This section looks for one among 10 films with (10-10) faces with an ionisation energy of 3.314 eV, within 0.100 eV. Candidates are calculated one at a time with r2SCAN in VASP. The geometry of each crystal was relaxed beforehand, using PBEsol.

The following table collects known values. It lists the band gap of each candidate, as found in earlier calculations.

```json
[
  {"candidate": "KSnAs(10-10)", "crystal structure": "–", "film": "7 Å, As at the surface", "band gap (eV)": 0.53},
  {"candidate": "Li3P(10-10)", "crystal structure": "P6_3/mmc", "film": "14.6 Å", "band gap (eV)": 0.56},
  {"candidate": "CdTe(10-10)", "crystal structure": "wurtzite", "film": "15.9 Å", "band gap (eV)": 1.61},
  {"candidate": "LiSbTe2(10-10)", "crystal structure": "P-3m1", "film": "7.4 Å", "band gap (eV)": 1.16},
  {"candidate": "GaN(10-10)", "crystal structure": "wurtzite", "film": "11.0 Å", "band gap (eV)": 1.97},
  {"candidate": "ScAl2N3(10-10)", "crystal structure": "–", "film": "8 Å, Sc at the surface", "band gap (eV)": 1.97},
  {"candidate": "In3Sb2As(10-10)", "crystal structure": "–", "film": "12 Å, As at the surface", "band gap (eV)": 0.82},
  {"candidate": "LiAgCl2(10-10)", "crystal structure": "R-3m", "film": "6.5 Å", "band gap (eV)": 1.75},
  {"candidate": "SiC(10-10)", "crystal structure": "wurtzite", "film": "8.0 Å, H-capped", "band gap (eV)": 3.37},
  {"candidate": "MgSe(10-10)", "crystal structure": "wurtzite", "film": "14.6 Å", "band gap (eV)": 3.23}
]
```

Earlier work on films with (10-10) faces gives a rule. A larger band gap mostly means a higher ionisation energy. The search follows this rule. The search starts with MgSe(10-10). It gives 6.514 eV. This lies above the target. A crystal with a smaller band gap is tried next: KSnAs(10-10), at 0.53 eV. The result is 3.253 eV. So this crystal meets the target of 3.314 eV. The search stops.